The aim of this search is to find which of 14 crystals that contain gallium has a volume per atom of 27.25 Å³, within 0.70 Å³. The volume per atom is calculated with PBE in the unnamed plane-wave code for one candidate at a time.

The mean atomic mass of every candidate is already known and is listed in the following table.

\begin{tabular}{lrr}
\hline
candidate & structure & mean atomic mass (u) \\
\hline
GaP4 & P6/mmm & 38.7 \\
GaP & R-3m & 50.3 \\
GaIn2As3 & P6\_3mc & 87.4 \\
NbGa2N2 & P4/mmm & 52.1 \\
Al3Ga2P5 & I-4m2 & 37.5 \\
Ga3AsN2 & P3m1 & 52.0 \\
Ga2As5 & Cmmm & 73.4 \\
TaGa2 & P4/mmm & 106.8 \\
CsGaCl2 & P-3m1 & 68.4 \\
Zn2Ga3Si3N8 & P1 & 33.5 \\
Ga3SbN2 & P6mm & 59.8 \\
AlGa2N3 & I-4m2 & 34.7 \\
Ga2InAs3 & I-4m2 & 79.8 \\
Ga2O3 & Cmcm & 37.5 \\
\hline
\end{tabular}

Earlier results suggest a useful rule for crystals that contain gallium: where the mean atomic mass is higher, the volume per atom is mostly larger as well. The search followed this rule in choosing candidates. The search begins with Ga3SbN2, for which the calculation gives 16.10 Å³. This is too low, so a crystal with a higher mean atomic mass is tried next: GaIn2As3, whose mean atomic mass is 87.4 u. It gives 27.65 Å³. This crystal is therefore the one that was sought, found after two runs.